This example searches among 12 crystals that contain gold. The goal is a phonon-limited resistivity at 300 K of 11.52 μΩ cm, within 0.60 μΩ cm. Each run calculates one candidate with r2SCAN in the unnamed code. Start with what is known. Earlier calculations give the following Drude plasma energies for the candidates.

| candidate | Drude plasma energy (eV) |
|---|---|
| SrCuAuGe2 (I-4m2) | 5.686 |
| InAu3 (I4/mmm) | 8.261 |
| In3Ni2Au (Cmmm) | 5.205 |
| InCu4Au (F-43m) | 7.040 |
| Au3Pt (I4/mmm) | 6.904 |
| AuPd (P4/mmm) | 6.558 |
| In4AuPd (P4/mmm) | 7.576 |
| AuPdSn4 (P4/mmm) | 6.877 |
| AgAu3 (I4/mmm) | 8.318 |
| Al2Au (antifluorite) | 7.700 |
| CoAuSn2 (P-3m1) | 5.921 |
| NiAuPdSn (P3m1) | 4.849 |

What do earlier results tell us? For crystals that contain gold, the phonon-limited resistivity at 300 K is mostly lower when the Drude plasma energy is higher. We pick candidates with this in mind. We start with AuPd. The result is 2.70 μΩ cm. The value is below the target. The next candidate should have a lower Drude plasma energy. We take NiAuPdSn, whose Drude plasma energy is 4.849 eV. The result is 15.47 μΩ cm. A linear estimate from the last two results gives a Drude plasma energy of about 5.378 eV. Among the crystals left, In3Ni2Au is nearest, at 5.205 eV. There we get 12.46 μΩ cm. Draw a straight line through the last two points. It meets the target near a Drude plasma energy of 5.316 eV. The closest remaining candidate is SrCuAuGe2 (5.686 eV). The result is 17.30 μΩ cm. The value for SrCuAuGe2 went away from the target. The Drude plasma energy is clearly not the only factor. The search continues. We are too high. A crystal with a higher Drude plasma energy should help. CoAuSn2 has 5.921 eV and gives 11.29 μΩ cm. This is the crystal sought. We found it after five runs.